Aim: find the pressure at which W2Sn2Se5S3 (P3m1) has a change in volume per atom of -9.98 % (tolerance 0.40 %). Method: PBE+D3(BJ), run in VASP. Only 2, 4, 6 and 8 GPa can be run, and nothing else is available.

The first calculation, at 4 GPa, comes out at -6.74 %. Too high so far, and one run does not show which way to move. Second run at 6 GPa: -9.05 %. Still short of the target after the last step, so further in the same direction, to 8 GPa. Result: -11.04 %. The target of -9.98 % lies between the results of the neighbouring settings 6 GPa and 8 GPa. Both fall outside tolerance, so the search stops here. 6 GPa is the nearer, at -9.05 %. A straight line between them meets the target at roughly 6.9 GPa.

Each of the runs above appears in the following table, in chronological order.

```
pressure (GPa)  change in volume (%)
4                              -6.74
6                              -9.05
8                             -11.04
```